Among 12 films that contain aluminium, one with an electron affinity of 3.390 eV is sought. The tolerance is 0.100 eV. Calculations use HSE03 in VASP and cover one candidate per run. The crystal structures had been relaxed with PBEsol before these calculations.

For each candidate, the band gap was calculated earlier. The table below collects these values.

```
candidate           crystal structure                    film  band gap (eV)
AlBN2(11-20)                        –  7 Å, Al at the surface            3.0
ScAlGaN3(110)                    I4mm                   8.6 Å            2.5
Y2ScAlO6(11-20)                 P-6m2                   7.0 Å            4.3
AlAs(10-10)                  wurtzite                  17.4 Å            2.0
Al4Sb3As(010)                      Cm                   4.3 Å            1.9
Al2GaSb2As(100)                  Imm2                   8.5 Å            1.3
Al3B5As2N10(11-20)                  –  7 Å, As at the surface            3.1
AlGaCu2O4(10-10)                P-3m1                  12.6 Å            2.1
Al2AsP(11-20)                     R3m                   5.9 Å            0.7
Al3B5Sb2N10(11-20)                  –  7 Å, Sb at the surface            3.0
AlInP2(11-20)                     R3m                   8.0 Å            1.9
AlGaInP3(11-20)                  P3m1                   5.9 Å            1.0
```

For films that contain aluminium, earlier results link the band gap to the electron affinity. A larger band gap mostly means a smaller electron affinity. Candidates are chosen accordingly.

1. The search starts with Al2AsP(11-20). The calculated electron affinity is 5.041 eV.
2. The value lies above the target. So the next candidate should have a larger band gap. AlGaCu2O4(10-10) is chosen, at 2.1 eV. Its result is 3.546 eV.
3. The last result is too high. A crystal with a larger band gap is next. This is ScAlGaN3(110), with a band gap of 2.5 eV. It gives 2.164 eV.

Outcome: no crystal found. Range expected for the band gap: 2.1 eV to 2.5 eV. This range follows from the results so far and the search rule. No untried candidate lies within it. Closest result: 3.546 eV, obtained for AlGaCu2O4(10-10). Runs made in total: three runs.